Calculations with PBEsol, performed in GPAW, were used to establish at which biaxial strain in the (001) plane the volume per atom of Ti2TaVC4 (C2/m) came to 9.31 Å³ within a tolerance of 0.03 Å³. Runs were possible only at the following settings: -4.5, -3, -1.5 and 0 %.

The first run, at 0 %, gave 9.94 Å³. The current value was too high, and because stretching a crystal usually gives it more volume, the search turned to the side this implied. At -3 % the result was 9.51 Å³. Drawing a straight line through the two most recent results gave an estimate of about -4.4 %. At -4.5 %, the nearest setting available, the value was 9.31 Å³. This met the target of 9.31 Å³ within the tolerance, and no further runs were made.